Target: a maximum atomic spin moment of 2.7 μB, within 0.1 μB. Candidates: 11 crystals that contain manganese. Method: PBEsol in SIESTA, one candidate per run.

For each candidate, the mean nearest-neighbour distance is known from earlier calculations. The values are as follows.

| candidate | structure | mean nearest-neighbour distance (Å) |
|---|---|---|
| MnAlAu2 | Heusler | 2.737 |
| Sr2MnAlO6 | P4/mmm | 2.025 |
| CaMn2AlBi4 | P4mm | 2.906 |
| MgMnO3 | I4/mcm | 1.919 |
| MnGa4 | Im-3m | 2.402 |
| MnAuSb | I-4m2 | 2.755 |
| Mn2AlInCd2Cu2 | P4mm | 2.685 |
| MnO2 | Fd-3m | 1.902 |
| MnAlCdCu | P4mm | 2.607 |
| MnPt | P4/mmm | 2.676 |
| Mn5Co4Ni | P4/mmm | 2.444 |

Earlier results for crystals that contain manganese show that a larger mean nearest-neighbour distance mostly goes with a larger maximum atomic spin moment. This guides the choice.

The search begins with MnAuSb, which gives 4.4 μB. This is too high, so a crystal with a smaller mean nearest-neighbour distance is next: Sr2MnAlO6, with 2.025 Å. It gives 2.1 μB. Since the value is too low, we try MnGa4. Its mean nearest-neighbour distance of 2.402 Å is larger. The result is 1.1 μB. For MnGa4, the value went the wrong way. The mean nearest-neighbour distance alone does not decide the result. We continue. Since the value is too low, we try Mn2AlInCd2Cu2. Its mean nearest-neighbour distance of 2.685 Å is larger. The result is 3.4 μB. A straight line through the last two results puts the target at a mean nearest-neighbour distance of about 2.599 Å. Of the remaining candidates, MnAlCdCu comes nearest, at 2.607 Å. It gives 2.7 μB. This crystal matches the target of 2.7 μB. No further candidates are needed.